Searching crystals of space group I-4m2 for a wanted elastic constant C33

We have 12 crystals of space group I-4m2 to choose from. We want one with an elastic constant C33 of 145 GPa, give or take 10 GPa. Each candidate is calculated in turn with MACE-MPA-0 in MACE.

Earlier calculations give the mean nearest-neighbour distance of each candidate. Here they are.

| candidate | mean nearest-neighbour distance (Å) |
|---|---|
| HfNbO4 | 2.069 |
| MnFeB2 | 1.938 |
| TiSiO4 | 1.816 |
| Ga3AsP2 | 2.407 |
| YTaGe2O8 | 1.838 |
| In5AsP4 | 2.598 |
| AlGa2SbAs2 | 2.521 |
| Al3AsP2 | 2.397 |
| CdCo2O3 | 2.040 |
| In3AsP2 | 2.605 |
| CdHg4S5 | 2.592 |
| HfNbSiGeO8 | 1.773 |

Earlier results for crystals of space group I-4m2 show that those with a larger mean nearest-neighbour distance mostly have a lower elastic constant C33. We use this to guide the choice.

We start with In3AsP2. The result is 87 GPa.

Too low. The next candidate should have a smaller mean nearest-neighbour distance. We choose AlGa2SbAs2, whose mean nearest-neighbour distance is 2.521 Å, and get 90 GPa.

That is too low. So next we pick a crystal with a smaller mean nearest-neighbour distance: Ga3AsP2, at 2.407 Å. It gives 117 GPa.

The result is too low. We move to a smaller mean nearest-neighbour distance and take Al3AsP2 (2.397 Å). It gives 127 GPa.

We are below the target. So we look for a smaller mean nearest-neighbour distance. CdCo2O3, at 2.040 Å, gives 151 GPa.

That is close enough to 145 GPa. This crystal is the one we wanted.